# A search among crystals of space group P-6m2 for a given maximum zone-centre phonon frequency without LO shift

The aim is to identify, among 17 crystals of space group P-6m2, one with a maximum zone-centre phonon frequency without LO shift of 469.7 cm⁻¹ within 20.0 cm⁻¹. The candidates are calculated one after the other with PBE in VASP 6.6.1. The table below lists the mean nearest-neighbour distance of the candidates, as obtained in earlier calculations.

```
candidate,mean nearest-neighbour distance (Å)
Cu2TeSe,2.6409
ScAlBi2O6,2.0650
La2ZnP2Te,2.6397
TaWSi2,2.5654
La2BeP2Te,2.5238
RhRu3,2.6500
Sc2ZrS2N2,2.3660
ZrNbN2,2.2360
NiIr11,2.6993
ZnCuO2,2.0272
La2Se2S,2.9233
NaCuHg,2.8513
Sc2GaInO6,2.0560
La2Be3P4,2.3026
Li6BiP,2.5557
Al2InCuO4,1.9619
MgSi3,2.6504
```

The choice is guided by a trend seen in earlier results for crystals of space group P-6m2: among them, a larger mean nearest-neighbour distance mostly goes with a lower maximum zone-centre phonon frequency without LO shift.

1. As the first candidate, ZrNbN2 is taken. Its maximum zone-centre phonon frequency without LO shift comes out as 626.4 cm⁻¹.
2. Since the value exceeds the target, a candidate with a larger mean nearest-neighbour distance is chosen, namely Sc2ZrS2N2 (2.3660 Å). The calculation yields 667.8 cm⁻¹.
3. The calculation for Sc2ZrS2N2 leads away from the target, contrary to the rule of thumb. Other factors besides the mean nearest-neighbour distance must be involved, and the search is resumed. A crystal with a larger mean nearest-neighbour distance is needed because the last value is too high. The choice falls on La2ZnP2Te (mean nearest-neighbour distance 2.6397 Å), which gives 417.4 cm⁻¹.
4. A linear estimate from the last two results puts the target at a mean nearest-neighbour distance of about 2.5825 Å. The closest remaining candidate is TaWSi2 (2.5654 Å), for which 416.7 cm⁻¹ is obtained.
5. For TaWSi2, the result departs from the target instead of approaching it. The mean nearest-neighbour distance therefore cannot be the sole guide, and the search goes on. Since the value falls short of the target, a candidate with a smaller mean nearest-neighbour distance is chosen, namely La2BeP2Te (2.5238 Å). The calculation yields 889.9 cm⁻¹.
6. A crystal with a larger mean nearest-neighbour distance is needed because the last value is too high. The choice falls on Li6BiP (mean nearest-neighbour distance 2.5557 Å), which gives 469.7 cm⁻¹.

The target of 469.7 cm⁻¹ is met within the tolerance, and the search among the crystals ends here.